We searched for the share of S replaced by Se that brought the lattice parameter a of MnPtS4 (single layer) to 3.61 Å, within 0.01 Å, using MACE-MPA-0 calculations performed with MACE 0.3.16. The grid of settings comprised 0, 25, 50, 75 and 100 % only.

The first run, at 25 %, gave 3.49 Å. As the first result lay below the target and its dependence on the setting was not yet known, the next run was made at 0 %. This gave 3.45 Å. A linear estimate from the last two runs placed the target near 100 %, so the next run was made at 100 %, the closest available setting. It gave 3.67 Å. From the last two points, a linear estimate put the target at roughly 73 %. The closest setting, 75 %, was used next and gave 3.60 Å. The run at 75 % gave 3.60 Å, which met the target of 3.61 Å.